## ZrHf3Te4Se4 (Cm): volume per atom controlled by share of Se replaced by S

Calculations with PBE+D3(BJ), carried out in VASP 6.6.1, are used to find the share of Se replaced by S that brings the volume per atom of ZrHf3Te4Se4 (Cm) to 25.79 Å³, within 0.05 Å³. Runs exist for 0, 25, 50, 75 and 100 % only.

A first calculation at 100 % returns 25.57 Å³.

Too low a value at the very first setting, which lies at one end of the range, leaves settings on one side only. Of these, 50 % is tried next and gives 26.14 Å³.

On a straight line through the previous two results the target falls at about 81 %. Running at 75 %, the nearest setting, gives 25.79 Å³.

Here the result is close enough to 25.79 Å³ to fall within the tolerance, which ends the search.